The task is to find which of 12 crystals of space group I-4 has a volume per atom of 25.7 Å³, within 0.9 Å³. The volume per atom is calculated for one candidate at a time with MACE-MPA-0 in MACE.

The mean atomic mass is already known for every candidate and is listed below.

```
candidate  mean atomic mass (u)
In2CdTe4                    122
WSnS4                        72
NaLiB2O4                     14
BiAsO4                       58
AlGa4N5                      38
SrCaAu4O8                    75
TiZnCu2S4                    46
GaAuGeSe4                    94
HfGe2SnO8                    48
ZnAlGaO4                     32
ZrNbSi2O8                    31
Li2GaInS4                    41
```

Among crystals of space group I-4, a higher mean atomic mass has in earlier results mostly gone with a larger volume per atom, and the selection is made accordingly.

The search began with SrCaAu4O8. Its volume per atom came out as 14.1 Å³.

Too low. Following the rule of thumb, In2CdTe4 was chosen next for its higher mean atomic mass of 122 u, and it gave 37.1 Å³.

A linear estimate from the last two results placed the target at a mean atomic mass of about 99 u. The nearest candidate left was GaAuGeSe4 (94 u), which gave 25.9 Å³.

This identifies the crystal in question, and no further candidates were examined.